Goal: an effective hole mass of 0.4 mₑ, to within 0.1 mₑ. The candidates are 11 crystals that contain aluminium. SCAN calculations in VASP are run for one at a time. Structure relaxation was done separately, with PBE. Each candidate has a known minimum direct gap. These values come from earlier calculations and are listed below.

```
candidate  structure  minimum direct gap (eV)
AlAgSeS           Cc                    1.911
LuYAl2O6         R32                    5.928
InAlN2        P4/mmm                    2.619
BaZrAl2O6     P4/mmm                    2.505
Al3Ga4As7        R3m                    0.834
LuYAl2O6          R3                    5.956
LuAl2BiO6         R3                    3.339
LaScAl2O6      P-3m1                    4.375
YAl2In3N6         Cm                    1.267
Al5Sb4P          R3m                    0.497
Y3Sc3AlN7        R3m                    1.415
```

Among crystals that contain aluminium, a larger minimum direct gap mostly goes with a larger effective hole mass. Earlier results show this. We use it to pick the next candidate. The first candidate is LuAl2BiO6. Its effective hole mass comes out at 1.6 mₑ. That is too high. So a crystal with a smaller minimum direct gap comes next: Al5Sb4P, whose minimum direct gap is 0.497 eV. It gives 0.2 mₑ. Draw a straight line through the last two results. It reaches the target near a minimum direct gap of 0.903 eV. The closest remaining candidate is Al3Ga4As7 (0.834 eV), which gives 0.2 mₑ. That is too low. So a crystal with a larger minimum direct gap comes next: Y3Sc3AlN7, whose minimum direct gap is 1.415 eV. It gives 0.4 mₑ. The result matches 0.4 mₑ within the tolerance. The search among the crystals stops here.